Which of the crystals of two elements has the wanted density

The goal is to find which of 14 crystals of two elements has a density of 4.726 g/cm³, within 0.400 g/cm³. The density is calculated with r2SCAN in VASP, one candidate at a time.

The table below shows the known mean atomic mass of each candidate.

```
candidate    structure  mean atomic mass (u)
PbSb            P4/mmm                   164
YSi2            I4/mmm                    48
NaIn3       Cu3Au type                    92
YIr2       cubic Laves                   158
SbF3         ReO3 type                    45
In3Sn           I4/mmm                   116
Si5Ge7              R3                    54
CoSi              Pnma                    44
InF3         ReO3 type                    43
VO2             rutile                    28
ScC2            P6/mmm                    23
Ru2Mo           I4/mmm                    99
Nb5P6         P6_3/mcm                    59
W3Mo5               C2                   129
```

The choice of candidate follows earlier results. For crystals of two elements, the mean atomic mass and the density mostly rise together.

The first crystal to be calculated is W3Mo5. It gives 13.547 g/cm³. The last result is above the target. So I looked for a lower mean atomic mass. ScC2 has a mean atomic mass of 23 u and gives 4.532 g/cm³. The target of 4.726 g/cm³ is met within the tolerance. The search over crystals took two runs.